Target: a degree of spin polarisation near the Fermi level of 41.00 %, within 4.00 %, among 9 crystals that contain barium. Each candidate is calculated in turn with LDA in Quantum ESPRESSO. Before the calculations, each structure was relaxed with r2SCAN.

The table lists the known mean atomic mass of every candidate.

| candidate | structure | mean atomic mass (u) |
|---|---|---|
| BaSrHfVO6 | F-43m | 55.0 |
| Ba2TaRuO6 | P4/mmm | 65.3 |
| BaSc2FeO6 | R-3 | 37.9 |
| BaCrO3 | cubic perovskite | 47.5 |
| BaSrZrVO6 | F-43m | 46.3 |
| Ba2CoWO6 | Fm-3m | 61.3 |
| Ba2NbRuO6 | P4/mmm | 56.5 |
| Ba2NbFeO6 | P4/mmm | 51.9 |
| Ba2HfRuO6 | P4/mmm | 65.0 |

Among crystals that contain barium, a higher mean atomic mass has mostly gone with a lower degree of spin polarisation near the Fermi level in earlier results. The search uses this as a guide. We start with BaSrZrVO6, which gives 66.49 %. Since the value exceeds the target, Ba2NbFeO6 follows, with a higher mean atomic mass (51.9 u) and a result of 43.20 %. This lies within tolerance, so this crystal is the one sought.